## Selecting from crystals of space group P3m1 that contain chlorine a crystal with a wanted Fermi velocity

Among 8 crystals of space group P3m1 that contain chlorine, we seek a Fermi velocity of 4.365 ×10⁵ m/s, within 0.090 ×10⁵ m/s. Each trial is one PBE+D3(BJ) calculation in VASP. Start from mean nearest-neighbour distance, known for each candidate from earlier calculations.

```
candidate  mean nearest-neighbour distance (Å)
HfSbCl                                    2.73
VSbCl                                     2.51
NbSbCl                                    2.66
CdHgAsCl                                  2.63
InAuAsCl                                  2.61
VAsCl                                     2.42
NbBiCl                                    2.70
NbPCl                                     2.49
```

Earlier results for crystals of space group P3m1 that contain chlorine show that a larger mean nearest-neighbour distance mostly goes with a higher Fermi velocity. This guides the choice. Calculating VAsCl first yields a Fermi velocity of 1.467 ×10⁵ m/s. Too low, so the next pick has a larger mean nearest-neighbour distance: NbBiCl, 2.70 Å, giving 4.305 ×10⁵ m/s. This is the one looked for. It agrees with 4.365 ×10⁵ m/s within the tolerance.